The question is at which pressure the effective hole mass of KI (rock salt) reaches 0.77 mₑ, within 0.01 mₑ. I answer it with PBEsol calculations in Quantum ESPRESSO. The protocol allows runs at 0, 1.5, 3 and 4.5 GPa and at no other settings.

At 0 GPa, the first calculation yields 0.98 mₑ. 1.5 GPa is my second choice: the first run sat at one end of the available settings and returned a value that was too high, so the remaining options all lie on one side. The run with 1.5 GPa gives 0.85 mₑ.

Drawing a straight line through the last two runs puts the target at roughly 2.4 GPa. I take 3 GPa, the nearest available, and get 0.77 mₑ. This is within the tolerance, so I stop here.